Exercise: the pressure that gives Al3GaSb4 (P-43m) a chosen volume per atom

The volume per atom of Al3GaSb4 (P-43m) is to reach 27.900 Å³, within 0.200 Å³, by a suitable choice of pressure. Calculations with PET-OMat-S in UPET 0.3.1 find it. Only the settings 0, 1.5, 3 and 6 GPa can be used for runs.

At 0 GPa, the first run gives 30.200 Å³. So far the result is too high, and pressure lowers the volume per atom. This points to 3 GPa, which gives 28.571 Å³. Right direction, but not far enough. Going on to 6 GPa gives 27.332 Å³. The target 27.900 Å³ falls between the results for the adjacent settings 3 GPa and 6 GPa, and neither lies within the tolerance. The closest result is 27.332 Å³, for 6 GPa. A linear estimate gives about 4.6 GPa.